### A wanted band gap and where to find it among crystals that contain mercury

In this example we search 14 crystals that contain mercury for a band gap of 1.32 eV, allowing 0.08 eV, and we calculate the band gap of one candidate at a time with PBEsol+U in VASP 6.6.1. All crystal structures had first been relaxed with PBEsol, and the calculations were then carried out on those structures. To steer the search we use the mean atomic mass, which is already known for every candidate, as shown in the table below.

```
candidate           mean atomic mass (u)
TiHgO3 (Imma)                         59
FeHgPb2O4 (P4/mmm)                    92
Mg2CuHg3O6 (C2/m)                     67
Hg4Te2SeS (Amm2)                     146
Zn2Hg2TeSe3 (Pm)                     112
BaMg2Hg3O6 (C2/m)                     74
CaMg2Hg3O6 (C2/m)                     66
Ga2HgS4 (I-4)                         67
Hg7Se2S5 (I-4m2)                     123
MgZnHgTe3 (Imm2)                     112
CuHgPb2O4 (P4/mmm)                    93
Mg2ZnHg3O6 (C2/m)                     68
Mg2CdHg3O6 (C2/m)                     72
Zn5Hg2TeS6 (R3m)                      75
```

For crystals that contain mercury, earlier results suggest that the mean atomic mass and the band gap tend to move in opposite directions: a higher mean atomic mass mostly comes with a smaller band gap. This helps us choose among the candidates.

For the first candidate, Zn5Hg2TeS6, the band gap comes to 0.00 eV. As the last result is too low, we pick TiHgO3, whose mean atomic mass of 59 u is lower, and find 1.27 eV. With this result inside the tolerance, we have found the crystal we were looking for.